At which biaxial strain in the (0001) plane does the density of In2SeS (P-6m2) come to 4.981 g/cm³, within 0.010 g/cm³? I settle this with PET-OMat-S+D3(BJ) calculations in UPET 0.3.1. I can run the calculations only at the following settings: -1.5, -0.75, 0, +0.75 and +1.5 %.

I begin with a run at 0 % and obtain 5.076 g/cm³. So far the value is too high. It is known that stretching a crystal usually lowers its density. I therefore choose +0.75 % as the next setting and obtain 5.027 g/cm³.

The linear estimate from the last two runs is about +1.45 %. The closest setting is +1.5 %. It gives 4.976 g/cm³. This is close enough to 4.981 g/cm³, so no further run is needed.